At what biaxial strain in the (001) plane does the volume per atom of KNbO3 (cubic perovskite) reach 13.49 Å³, to within 0.02 Å³? Calculations with LAK in VASP 6.6.1 answer the question. Any answer has to come from a short list, since runs are available at 0, +0.75, +1.5 and +2.25 % and nowhere in between.

A first calculation at 0 % comes out at 13.33 Å³.

So far the value is too low. Since stretching a crystal usually gives it more volume, the next setting to try is +0.75 %, which gives 13.49 Å³. That is within the tolerance, so the search stops here.